Candidates: 11 crystals of space group Imm2. Target effective hole mass 1.794 mₑ ± 0.070 mₑ. One calculation per candidate, LAK, VASP 6.6.1. Earlier calculations give the following band gap for the candidates.

```
candidate,band gap (eV)
HfTiPb2O6,2.934
AlGa6Sb7,0.363
Ga3In2As5,0.496
Hf2SiGeO8,3.340
HfSiGeSnO8,3.277
TiSnPb2O6,3.127
YScGaN3,1.591
Ti2SiGeO8,2.080
Zr2SiGeO8,3.124
SiGeSn2O8,2.708
ZrTiPb2O6,2.947
```

For crystals of space group Imm2, earlier results give a trend: where the band gap is larger, the effective hole mass is mostly larger. The choice of candidates follows this.

1. The first candidate, HfSiGeSnO8, gives 1.652 mₑ.
2. This is too low, so the next candidate has a larger band gap: Hf2SiGeO8, with 3.340 eV. It gives 1.748 mₑ.

This crystal fits. No further candidates checked.